At which number of layers does the band gap of MoTe2 (P6_3/mmc) reach 1.105 eV, within 0.010 eV? Calculations with optB88-vdW in SIESTA should answer this. All structures had been relaxed with rev-vdW-DF2 before these calculations. The available settings are 1, 2, 3 and 4 layers, and no others.

We start at 4 layers and get 0.869 eV. Too low on the first run, at the edge of the range. Only one direction is left to search. With 2 layers, the result is 1.038 eV. The direction is right but the step was too short. Going further, to 1 layer, gives 1.104 eV. This meets the target, and we stop.